## Finding the thickness of a film with (001) faces that gives AlN (rock salt) the wanted electron affinity

Using PBEsol in VASP 6.6.1, we look for the thickness of a film with (001) faces at which the electron affinity of AlN (rock salt) equals 1.664 eV to within 0.010 eV. Keep in mind that calculations are available only at 6.1, 8.1, 10.1 and 12.2 Å, so the answer has to be one of these settings.

The first run, at 12.2 Å, gives 1.398 eV. A value that is too low at an extreme setting leaves only one direction open. Accordingly, 8.1 Å was examined next, and it gave 1.508 eV. Continuing in the same direction to 6.1 Å, we find 1.663 eV. With 1.663 eV at 6.1 Å, we are within the tolerance, so the search ends here.

For reference, here are all the runs in the order they were carried out.

| thickness (Å) | electron affinity (eV) |
|---|---|
| 12.2 | 1.398 |
| 8.1 | 1.508 |
| 6.1 | 1.663 |